Mean nearest-neighbour distance as a criterion for choosing among crystals that contain silver

The aim is to identify, among 9 crystals that contain silver, a crystal with a mean nearest-neighbour distance within 0.03 Å of 1.88 Å. The mean nearest-neighbour distance is obtained with PBE in VASP for a single candidate at a time.

As a guide, the table below gives the mean atomic mass, which is known for every candidate:

| candidate | structure | mean atomic mass (u) |
|---|---|---|
| Ta2Co3Ag | R-3m | 108 |
| LuGaAg2O4 | P1 | 66 |
| CdAg2Au | P3m1 | 131 |
| Ag3PO4 | P-43n | 52 |
| NiCuAgPt | Pmmm | 106 |
| Al4CoNi2Ag | Pmmm | 49 |
| MgAg2 | Cmcm | 80 |
| AlNiAg | I4mm | 65 |
| LiNd2AgSb4 | P-4m2 | 111 |

The choice follows a trend seen in earlier results for crystals that contain silver, in which a higher mean atomic mass mostly goes with a larger mean nearest-neighbour distance.

Starting with Ta2Co3Ag, one obtains a mean nearest-neighbour distance of 2.58 Å. As the result exceeds the target, the next candidate should have a lower mean atomic mass. Ag3PO4, with 52 u, gives 1.88 Å. The search thus ends with this crystal, whose value matches the target of 1.88 Å within the tolerance.